### Selecting from crystals that contain magnesium by maximum zone-centre phonon frequency without LO shift

Among 14 crystals that contain magnesium, the search looks for a maximum zone-centre phonon frequency without LO shift of 290.2 cm⁻¹, within 10.0 cm⁻¹. Each candidate receives its own calculation with PET-MAD-S 1.6+D3(BJ) in UPET 0.3.1. Earlier calculations provide the bulk modulus of every candidate. The table shows these values.

```
candidate          bulk modulus (GPa)
Mg2Cd2SeS3 (Pmm2)                58.0
MgZnSe2 (P3m1)                   54.8
MgZnCl4 (P2/m)                   27.8
Mg3SbP (P3m1)                    53.5
Mg2Cd4TeS5 (P3m1)                56.4
Mg7Se3S4 (R3m)                   54.2
MgBeHgS3 (P3m1)                  65.3
Mg3Te2S (I-4m2)                  42.6
MgTe (wurtzite)                  35.9
Ca2Mg4Bi3P (Cm)                  39.8
Mg5PbSe3S3 (Cm)                  47.8
Mg6Te4SeS (C222)                 41.4
MgGeN2 (R-3m)                   216.0
MgSbSe3 (R-3)                    33.9
```

In earlier results for crystals that contain magnesium, the maximum zone-centre phonon frequency without LO shift is mostly higher when the bulk modulus is higher. The candidates are chosen with this in mind.

The search starts with MgSbSe3, whose maximum zone-centre phonon frequency without LO shift comes out at 263.7 cm⁻¹. That is too low, so the next candidate has a higher bulk modulus: Mg6Te4SeS, with a bulk modulus of 41.4 GPa. It gives 329.0 cm⁻¹. The value is too high, so MgTe, with a lower bulk modulus of 35.9 GPa, comes next and gives 284.7 cm⁻¹. The crystal therefore fits the target, which ends the search.